### Tuning the density of NbO2 (rutile) by pressure

To find the pressure at which NbO2 (rutile) had a density of 5.71 g/cm³, within 0.01 g/cm³, a series of PET-OMat-S calculations was run in UPET. Runs could be performed only at 0, 3, 6, 9 and 12 GPa.

The first run, at 0 GPa, gave 5.63 g/cm³.

The value so far was too low. Since pressure raises the density, the next run used 3 GPa, which gave 5.70 g/cm³. The result lay within the tolerance of the target, so the search for 5.71 g/cm³ was complete after two runs.